This search looked for the biaxial strain in its plane that brought the film height of ReMoS4 (single layer) to 3.224 Å, with a tolerance of 0.010 Å, using PBE in GPAW. Calculations could be carried out only at 0, +1, +2 and +4 %.

The search began at 0 %, which gave 3.274 Å. A value that was too high came from the first run, which had used the setting at the end of the range. The search therefore continued with +2 % on the only side left, and this run gave 3.162 Å. The last two runs, joined by a straight line, pointed to about +0.9 %. At +1 %, the closest available setting, the result was 3.226 Å. This was within the tolerance of the target, and the search ended after three runs.